Looking for the biaxial strain in the (001) plane that gives YGaN2 (P-4m2) a Poisson's ratio of 0.4152 (within 0.0020). Using PBEsol in Quantum ESPRESSO 7.5. Settings are limited to -3, -2, -1 and 0 %. Other values cannot be run.

First calculation at 0 % gives 0.3907. Too low at the first run, which sat at the edge of the settings. So we can only go one way. The next run uses -2 %. Result: 0.4159. This meets the target of 0.4152. Done after two runs.